Calculations with PET-MAD-S 1.6, run in UPET 0.3.1, can tell us at which biaxial strain in the (0001) plane the mean nearest-neighbour distance of Ge2SnSe3 (P-3m1) comes to 2.8637 Å, within a tolerance of 0.0020 Å. The calculations can only be carried out at a fixed set of settings, namely 0, +1, +2 and +3 %.

A first calculation at +3 % yields 2.8959 Å. The value so far is too high. Since stretching a crystal usually moves its atoms apart, the next setting to try is +1 %, on the side this points to. It gives 2.8731 Å.

Following a straight line through the latest two runs leads to roughly +0.2 %. At 0 %, the closest setting, the value is 2.8623 Å. With this, the target of 2.8637 Å is met within the tolerance, and no further runs are needed.